### Target minimum direct gap among crystals of three elements

Among 11 crystals of three elements, a crystal with a minimum direct gap of 1.85 eV, within 0.07 eV, is sought. Each candidate is calculated in turn with G0W0@PBE using VASP. All structures were relaxed with r2SCAN+D3(BJ) before these calculations.

For every candidate, the mean atomic mass is known in advance, as listed here.

| candidate | structure | mean atomic mass (u) |
|---|---|---|
| W2SeS3 | Pmm2 | 90.47 |
| WTeS | P6_3mc | 114.50 |
| ScHO2 | R-3m | 19.49 |
| Al4Se3S | P3m1 | 47.11 |
| Hf2Se3S | P3m1 | 104.33 |
| SnPbI6 | R3 | 135.91 |
| In2SeS | P-6m2 | 85.17 |
| Al2TeSe | P3m1 | 65.13 |
| ZrSnS4 | P-3m1 | 56.36 |
| MoTeS | P6_3mc | 85.20 |
| WTeSe | P6_3mc | 130.14 |

The choice of candidates follows a trend seen in earlier results for crystals of three elements, where a higher mean atomic mass mostly goes with a smaller minimum direct gap.

Candidate 1 is SnPbI6, and the result is 1.76 eV.

With the result too low, the search turns to a lower mean atomic mass. WTeSe, with 130.14 u, gives 1.64 eV.

Against the rule of thumb, WTeSe moved the result away from the target. The mean atomic mass is therefore not the only factor, and the search goes on. With the result too low, the search turns to a lower mean atomic mass. WTeS, with 114.50 u, gives 1.88 eV.

The search ends here, since this crystal meets the target within the tolerance.